This section follows a search for the pressure that gives Ge5Sn (P3m1) a density of 5.34 g/cm³, within 0.02 g/cm³, the density being calculated with GFN1-xTB in tblite. The search is confined to the settings 0, 1.5, 3 and 6 GPa, since these are the only ones at which a run can be made.

We begin at 0 GPa, where the calculation gives 5.21 g/cm³. It is known that pressure raises the density. With the current value too low, this fixes the side on which the search must continue, and the run with 3 GPa returned 5.43 g/cm³. The last two runs, joined by a straight line, suggest that the target is reached at about 1.8 GPa. We therefore take 1.5 GPa, the nearest setting, and obtain 5.33 g/cm³. This meets the target 5.34 g/cm³ within the tolerance, which concludes the search after three runs.

The runs described above are collected in the following table in the order in which they were carried out.

| pressure (GPa) | density (g/cm³) |
|---|---|
| 0 | 5.21 |
| 3 | 5.43 |
| 1.5 | 5.33 |